Among 15 crystals of space group P3m1 that contain silicon, one with a formation energy of -0.4180 eV/atom, within 0.0800 eV/atom, is wanted. The calculations are done with PBEsol in SIESTA 5.4.2, candidate by candidate.

For each candidate we already have the volume per atom from previous calculations:

| candidate | volume per atom (Å³) |
|---|---|
| Si5Pb | 23.1 |
| CoNiRuSi6 | 13.5 |
| SiGeSn2 | 28.1 |
| ZnSiP2 | 19.2 |
| Si2GeSnO8 | 20.8 |
| MgSiBi2 | 34.0 |
| BaSiBH | 15.5 |
| Si2GePbO8 | 21.4 |
| SiSnPbC | 22.0 |
| HfSi2GeO8 | 21.0 |
| SiGe2Sn | 25.3 |
| Si2Ge3Sn3 | 26.8 |
| Co2NiSiGe | 12.1 |
| Si3Ge4Sn8Pb | 29.5 |
| Si5Sn | 22.5 |

We can narrow the search with a trend seen in earlier results for crystals of space group P3m1 that contain silicon: those with a larger volume per atom mostly also have a higher formation energy.

The first candidate is BaSiBH, with a formation energy of -0.2827 eV/atom. That is too high. Moving to a smaller volume per atom, we take CoNiRuSi6, whose volume per atom is 13.5 Å³. Its result is -0.4467 eV/atom. The search ends here, as this crystal matches what we were looking for.